The task is to find the biaxial strain in the (010) plane at which TaNbO5 (Pmc2_1) has a band gap of 2.629 eV, to within 0.007 eV. Calculations with LDA, run in VASP, are used for this. The setting can take only the values -1, 0, +1 and +2 %, and each run uses one of these.

The first run, at 0 %, gives 2.714 eV.
The result exceeds the target, but from one run alone the direction of change is unknown. A second run at +1 % gives 2.668 eV.
The last two results, joined by a straight line, meet the target at about +1.8 %. At +2 %, the available setting closest to this, the result is 2.629 eV.
The target is reached within the tolerance after three runs, and the search ends here.